### Change in volume per atom as a selection criterion for point defects in crystals that contain antimony

The aim is to identify which of 11 point defects in crystals that contain antimony has a change in volume per atom of 0.911 %, within 0.100 %. The change in volume per atom is calculated for one candidate at a time, using SCAN in VASP.

Earlier calculations provide the distance to the site's neighbours for every candidate, as summarised in the following table.

<table>
<tr><th>candidate</th><th>crystal structure</th><th>defect</th><th>mean distance to neighbours (Å)</th></tr>
<tr><td>Ag3Sb</td><td>Pmmn</td><td>16.7% Pb</td><td>3.33</td></tr>
<tr><td>TiSb2</td><td>I4/mcm</td><td>Ge-doped, cell of 24 atoms</td><td>2.86</td></tr>
<tr><td>BaCa2SbN</td><td>P4/mmm</td><td>25% O</td><td>2.60</td></tr>
<tr><td>In3SbAs2</td><td>I-4m2</td><td>Te-doped, cell of 30 atoms</td><td>2.90</td></tr>
<tr><td>Al4Sb3P</td><td>Cm</td><td>16.7% Te</td><td>2.73</td></tr>
<tr><td>LiSb</td><td>P4/mmm</td><td>Ga-doped, cell of 32 atoms</td><td>3.13</td></tr>
<tr><td>Zr2CuSb3</td><td>P-4m2</td><td>16.7% Si</td><td>2.69</td></tr>
<tr><td>AlSb</td><td>wurtzite</td><td>Sn-doped, −0.75% biaxial strain in the (0001) plane, cell of 36 atoms</td><td>2.64</td></tr>
<tr><td>In4Sb3N</td><td>P-4m2</td><td>25% Cd</td><td>2.36</td></tr>
<tr><td>Al2Ga4SbAs5</td><td>P3m1</td><td>25% Be</td><td>2.35</td></tr>
<tr><td>InSb</td><td>I-4m2</td><td>25% Hg, −1% biaxial strain in the (001) plane</td><td>3.03</td></tr>
</table>

Among point defects in crystals that contain antimony, a larger distance to the site's neighbours has mostly been found together with a larger change in volume per atom in earlier results, and the search is directed accordingly.

Starting with Ge-doped TiSb2, the result obtained is -1.262 %. This is too low, so a crystal with a larger distance to the site's neighbours is chosen next: InSb with 25% Hg, with a distance to the site's neighbours of 3.03 Å. It gives -0.120 %. On a linear estimate from the last two results, the target corresponds to a distance to the site's neighbours of about 3.18 Å. The candidate nearest to this is Ga-doped LiSb, at 3.13 Å, and the calculation gives 0.962 %. This is the crystal that was sought, and the search concludes here.